At what biaxial strain in the (11-20) plane does the density of Fe7Ge4 (P-6m2) reach 8.058 g/cm³, within 0.009 g/cm³? Calculations with PBE in the unnamed code answer this. Only a limited set of settings is available. It consists of -1, -0.5, 0, +0.5 and +1 %.

Run one is at 0 %. It yields 7.956 g/cm³.

We know that stretching a crystal usually lowers its density. The current value is too low. This points to -1 % as the next setting. The result is 8.052 g/cm³.

The result matches 8.058 g/cm³ within the tolerance. We stop here.